To find the biaxial strain in the (0001) plane at which AlN (wurtzite) has a mean nearest-neighbour distance of 1.9053 Å (within 0.0007 Å), I ran r2SCAN calculations in the unnamed plane-wave code. Calculations can only be done at 0, +1.2, +2.4 and +3.6 %.

I started at 0 %, which gives 1.8880 Å. So far the value is too low. The next setting follows from the fact that stretching a crystal usually moves its atoms apart, which points to +1.2 %. Its result is 1.9024 Å. Still short of the target, though moving the right way. A run further on at +2.4 % gives 1.9056 Å. That result is within the tolerance of the target, which ends the search.

All runs mentioned so far are collected below in the order they were run.

```
strain (%)	mean nearest-neighbour distance (Å)
0	1.8880
1.2	1.9024
2.4	1.9056
```